Here is how I looked for the number of layers that brings the electron affinity of GaSe (P-6m2) to 3.959 eV, within 0.010 eV. All runs used PBE+D3(BJ) in GPAW. For the setting itself, the options are limited to 1, 2, 3 and 4 layers.

Starting at 1 layer, the calculation gave 3.804 eV. After the first result came back too low at an end of the range, the search could only go one way. 3 layers was next in line and returned 4.058 eV. With the target between the values at 1 layer and 3 layers, the next setting was 2 layers, which gave 3.964 eV. That was close enough, so the search ended after three runs.